### Selection among crystals that contain tin of a crystal with a prescribed band gap

A band gap of 1.0 eV, within 0.1 eV, is to be found among 12 crystals that contain tin. Calculations with LAK in VASP 6.6.1 are carried out for one candidate at a time. Earlier calculations provide the volume per atom for every candidate. These values are collected in the following table.

```
candidate,structure,volume per atom (Å³)
RbKSn8P6O24,R3,17.7
ZnSn2O3,C2/m,17.1
Si3Sn,P-4m2,24.0
Sc2SnPbO6,Pmm2,16.6
Yb3SnO,Pm-3m,21.5
K2SnBr6,P4/mnc,32.8
CsRbSn2Br6,P4/mmm,40.8
TiSn,NiAs type,23.2
SiGeSn2O8,C2/m,10.4
ZrSnO3,cubic perovskite,14.7
GeSnSe4,Cmmm,27.1
HfSnO4,I4_1/amd,13.1
```

The choice is guided by a trend seen in earlier results for crystals that contain tin: among them, a larger volume per atom mostly goes with a smaller band gap. For the first candidate, K2SnBr6, the calculation gives 2.2 eV. To lower the result, a crystal with a larger volume per atom is required, and CsRbSn2Br6, with 40.8 Å³, is selected. It gives 1.0 eV. This crystal meets the target of 1.0 eV within the tolerance and is thus the one that was sought. The search required two runs.